What pressure puts the band gap of Sr2ZrHfO6 (Fm-3m) at 4.951 eV? Within 0.009 eV is good enough. We try settings one by one with r2SCANh in VASP. Structures first, then these numbers. The structures were relaxed with PBEsol. The choices are 0, 5, 10 and 15 GPa. Those are the only settings we can run.

First run: 15 GPa. Result: 5.120 eV. The first run used the extreme setting. Its value came out too high. That leaves one direction. We try 10 GPa and get 5.072 eV. A linear estimate from the last two runs says about -2.6 GPa. Closest available is 0 GPa. It gives 4.949 eV. That is inside the tolerance. We end the search after three runs.

This table collects the runs we just went through, in order.

```
pressure (GPa),band gap (eV)
15,5.120
10,5.072
0,4.949
```